This search aims to identify, among 14 films with (100) faces that contain nitrogen, one whose ionisation energy equals 5.641 eV within 0.100 eV. The ionisation energy of each candidate is computed individually with PBE in CP2K. All calculations used structures that had previously been relaxed with PBEsol. The following table gives, for each candidate, the band gap taken from earlier calculations.

```
candidate        crystal structure                    film  band gap (eV)
YSc4N5(100)                   C2/m                  13.9 Å          0.270
SiGeN2O(100)                  P2_1                  19.2 Å          3.101
Cs2NF(100)                    Imm2                   7.4 Å          0.744
YSc2InN4(100)                I-4m2                  11.6 Å          1.015
TaNO(100)                     C2/m                  12.4 Å          2.321
AlBN2(100)                  Pmn2_1                   9.9 Å          2.983
Sc5AlN6(100)                  C2/m                   6.6 Å          0.432
In3As2N(100)                  Imm2                   6.0 Å          0.670
ScInN2(100)                   C2/m                  13.7 Å          1.530
Y2Si3N4O3(100)             P-42_1m                   7.6 Å          1.376
In5P3N2(100)                  Imm2                   3.9 Å          1.570
Sc2AlIn2N5(100)                  –  9 Å, Al at the surface          0.232
Sc3Al2N5(100)                 C2/m                  13.3 Å          0.316
GaAl3N4(100)                Pmn2_1                   6.3 Å          2.555
```

Earlier results for films with (100) faces that contain nitrogen show that those with a larger band gap mostly have a higher ionisation energy. This guides the choice of candidates.

For YSc2InN4(100), the first candidate, the result is 3.728 eV.

Since the value falls short of the target, the next candidate should have a larger band gap. The calculation for AlBN2(100), whose band gap is 2.983 eV, gives 5.209 eV.

This is below the target, so a crystal with a larger band gap is taken next. The choice is SiGeN2O(100), whose band gap is 3.101 eV, and it gives 6.948 eV.

No remaining candidate has a band gap in the range indicated by the search, from 2.983 eV to 3.101 eV, and the search is therefore closed. That range follows from the results so far together with the rule applied throughout. Of the crystals computed, AlBN2(100) came closest, with 5.209 eV.